**PbTe (rock salt): determination of the share of Te replaced by S that yields a specified lattice parameter a**

This section determines the share of Te replaced by S required for PbTe (rock salt) to reach a lattice parameter a of 5.87 Å within 0.03 Å. All runs were performed in VASP 6.6.1 at the LDA level. The runs are restricted to the settings 0, 25, 50, 75 and 100 %.

At 0 %, the first calculation yielded 6.39 Å. The first run was made at the extreme end of the available settings, and its result was too high. Only settings on one side therefore remain, and 25 % was taken next. It gave 6.27 Å. Since the target was approached but not reached, the setting was taken further to 50 %, where 6.15 Å was obtained. The last step went in the right direction but not far enough, so the next run was made further on, at 75 %. It gave 6.00 Å. A linear estimate from the last two results places the target near 97 %. The closest available setting is 100 %, which gave 5.85 Å. With 5.85 Å at 100 %, the target is met, and the search ends after five runs.